To establish the biaxial strain in the (0001) plane at which the density of Si5PbC6 (P3m1) equaled 5.283 g/cm³ to within 0.020 g/cm³, a series of PET-OMat-S calculations was run in UPET. Only the settings -3.6, -2.4, -1.2 and 0 % were available for the calculations.

The first run, at 0 %, gave 4.972 g/cm³. Because stretching a crystal usually lowers its density and the last result was too low, the search proceeded to -1.2 %. This run gave 5.076 g/cm³. A linear estimate from the last two runs placed the target near -3.6 %. The run at -3.6 %, the closest available setting, yielded 5.293 g/cm³. The target of 5.283 g/cm³ was thus met within the tolerance, and no further runs were made.